At which pressure does ZrN (rock salt) attain a change in volume per atom of -1.9 %, to within 0.1 %? This was determined from RPBE calculations performed with SIESTA 5.4.2. Calculations are available only at the following settings: 2.5, 5, 7.5 and 10 GPa.

The search started at 2.5 GPa with a result of -1.0 %. A value above the target at the limiting setting restricted the search to the settings on the opposite side. Accordingly, 5 GPa was chosen for the second run, and it gave -1.9 %. The result is within the tolerance, so no further runs were required.